## Finding the strain along [010] under uniaxial stress that gives Bi2Sb2Te3S3 (Cm) a chosen transverse strain

We want to find the strain along [010] under uniaxial stress at which Bi2Sb2Te3S3 (Cm) has a transverse strain of -0.296 %, within 0.050 %. To find it, we use calculations with PET-MAD-S 1.6+D3(BJ), carried out in UPET 0.3.1. Calculations are available only at the following settings: -1.5, -0.75, +0.75 and +1.5 %.

At +1.5 %, the first calculation gives -0.536 %. The value so far is too low. Since a crystal that is stretched in one direction usually shrinks across it, the next setting should lie on the side this indicates, so we try +0.75 %. It gives -0.275 %. That is close enough to -0.296 %, and the search stops after two runs. For exactly -0.296 %, interpolation between the runs gives about +0.810 %.